I tried to determine the biaxial strain in the (0001) plane at which Zn6SeS5 (P3m1) reaches a mean nearest-neighbour distance of 2.3308 Å, allowing a deviation of 0.0009 Å. All runs were done with PBEsol in VASP. I could only run the calculations at -1.5, -0.75, 0, +0.75 and +1.5 %.

I started at 0 % and got 2.3274 Å. Because stretching a crystal usually moves its atoms apart, and my value was too low, I tried +1.5 % next and obtained 2.3342 Å. I drew a straight line through my last two results, which crosses the target near +0.75 %. The nearest setting available was +0.75 %, giving 2.3312 Å. That is close enough to the target of 2.3308 Å, and the search ended after three runs.

All of the runs from this section are summarised below in the order they were made.

```
strain (%)  mean nearest-neighbour distance (Å)
0                                        2.3274
1.5                                      2.3342
0.75                                     2.3312
```